Calculations with MACE-MPA-0 in MACE determine at which strain along [1-100] under uniaxial stress the density of Nb2MoN3 (P-6m2) reaches 8.355 g/cm³, to within 0.010 g/cm³. No setting other than -3, -1.5, 0, +1.5 and +3 % can be run.

The search starts at -1.5 %, which gives 8.464 g/cm³. So far the result is too high. Because stretching a crystal usually lowers its density, the search moves to +1.5 %. The result there is 8.361 g/cm³. This matches the target within the tolerance. The search ends here, after two runs.